This search looks for an estimated Vickers hardness of 4.9 GPa, within 0.1 GPa, among 15 crystals of space group Cm that contain arsenic, calculating one candidate at a time with PBE in the unnamed plane-wave code. The mean nearest-neighbour distance of every candidate is known from earlier calculations:

| candidate | mean nearest-neighbour distance (Å) |
|---|---|
| Al4SbAs2P | 2.4579 |
| Al2Ga4As3P3 | 2.4125 |
| Ga4In2As3P3 | 2.4510 |
| Al6Sb3As2P | 2.4999 |
| Ga2AsP | 2.4106 |
| AlGa2InSbAs3 | 2.5263 |
| AlGaIn2AsP3 | 2.4521 |
| Al4In2As5P | 2.4696 |
| Al3GaSbAs2P | 2.4711 |
| AlGa2InAs4 | 2.4992 |
| Al6Sb3AsP2 | 2.4829 |
| Al6SbAs3P2 | 2.4451 |
| Al3Ga3Sb2As4 | 2.5142 |
| Al5GaSb2As4 | 2.5131 |
| AlGa3SbAs2P | 2.4715 |

Within crystals of space group Cm that contain arsenic, earlier results indicate that the estimated Vickers hardness is mostly lower where the mean nearest-neighbour distance is larger. This guides which candidate comes next.

1. For Al3Ga3Sb2As4, the first candidate, the estimated Vickers hardness comes out as 5.4 GPa.
2. The value exceeds the target, which points to a larger mean nearest-neighbour distance. AlGa2InSbAs3, with 2.5263 Å, gives 4.9 GPa.

That matches the target of 4.9 GPa, so this is the crystal sought. The search ends after two runs.